This section finds the biaxial strain in the (001) plane at which the basal-plane Drude plasma energy of Ta (bcc) comes to 8.825 eV, within 0.020 eV, using calculations with PBEsol in the unnamed code. Calculations are available only at -1.5, -0.75, +0.75 and +1.5 %.

At +0.75 %, the first calculation gives 8.956 eV.

As the value exceeds the target and the direction is not yet known, the next run is at −0.75 %. It gives 9.215 eV.

Drawing a straight line through the last two results puts the target near +1.51 %. The run is made at +1.5 %, the nearest available setting, and gives 8.813 eV.

The target is reached within the tolerance, and the search finishes here.